We determine, through calculations with PBE in VASP 6.6.1, the pressure at which the density of BaZrAl2O6 (R32) equals 6.045 g/cm³ within 0.020 g/cm³. Runs were possible at 0, 4, 8 and 12 GPa and at no other settings, which limits the question to these points.

The search opens with a run at 8 GPa, which gives 5.917 g/cm³.

The value so far was too low. Because pressure raises the density, the next run used 12 GPa, which gave 6.034 g/cm³.

At 12 GPa, the value of 6.034 g/cm³ satisfies the target of 6.045 g/cm³, which completes the search in two runs.